The band gap of HfO2 (fluorite) was to be brought to 3.954 eV, within 0.005 eV, by choice of the pressure. The runs used RPBE in Elk. The crystal structures had been relaxed with PBE beforehand. Runs were possible only at the following settings: 0, 4, 8 and 12 GPa.

The first run, at 12 GPa, gave 3.989 eV. After the first run at an extreme setting gave a value that was too high, the search was limited to settings on one side. The result for 4 GPa was 3.922 eV. A straight line through the last two runs reached the target at about 7.8 GPa. The nearest setting available, 8 GPa, gave 3.957 eV. That met the target of 3.954 eV within the tolerance, so the search stopped.